WTeSe (single layer): setting the maximum zone-centre phonon frequency without LO shift by means of biaxial strain in its plane

The aim is to find the biaxial strain in its plane at which the maximum zone-centre phonon frequency without LO shift of WTeSe (single layer) reaches 263.31 cm⁻¹, within 0.50 cm⁻¹. This is determined by calculations with PBE in CP2K. Runs can be carried out at 0, +1, +2 and +3 % only.

The first run, at +1 %, gives 269.77 cm⁻¹.

The target has been exceeded. A second point is needed to determine the direction, so a run at +2 % follows, giving 266.56 cm⁻¹.

Fitting a straight line to the two most recent runs gives an estimate of about +3.0 %. The nearest setting that can be used is +3 %, where the result is 263.24 cm⁻¹.

This result is within the tolerance, and the search ends after three runs.